The target is a volume per atom of 19.607 Å³ for Si (diamond), within 0.040 Å³, and the variable to adjust is the pressure. Each run was a calculation with PBEsol in Quantum ESPRESSO 7.5. The calculations were limited to the settings 0, 1, 2 and 4 GPa. Any answer therefore refers to one of these values rather than to a point in between.

I started at 0 GPa, which gives 20.037 Å³. It is known that pressure lowers the volume per atom. As the result up to this point was too high, this pointed towards 1 GPa, which gave 19.830 Å³. The last two runs, joined by a straight line, point to about 2.1 GPa. At 2 GPa, the closest setting to that, the value is 19.633 Å³. Since this is within the tolerance, the search stopped at this point, having taken three runs.